### Searching among crystals of space group C2 that contain oxygen for a set value of effective hole mass

The goal is to find, among 10 crystals of space group C2 that contain oxygen, a crystal with an effective hole mass of 1.12 mₑ. A deviation of 0.06 mₑ is accepted. The effective hole mass of each candidate is computed separately with PBEsol in the unnamed plane-wave code.

For each candidate, the band gap is already available from earlier calculations. These values are collected in the following table.

```
candidate,band gap (eV)
ScInGe2O7,2.93
Ti2SiGeO8,4.09
ScInSi2O7,3.61
Cd3Cu2Sn3O8,0.39
Mg3Zn2HgO6,0.94
Cs2Ag2SiGeO6,1.54
NaCuH2O2,1.95
LaYNb2O8,3.57
Zn2Cd3Sn3O8,0.75
SnSiO4,2.57
```

Among crystals of space group C2 that contain oxygen, a larger band gap mostly goes with a larger effective hole mass. The search uses this rule to choose the next candidate. The calculation for Ti2SiGeO8 comes first. It yields 2.05 mₑ. This is too high. A crystal with a smaller band gap is next: SnSiO4, with 2.57 eV. It gives 2.18 mₑ. Contrary to expectation, SnSiO4 moved the result away from the target. The band gap is only a rough guide. With the result too high, the search moves to Cd3Cu2Sn3O8, whose band gap of 0.39 eV is smaller, and obtains 1.16 mₑ. This is the crystal that was looked for. No further candidates need to be checked.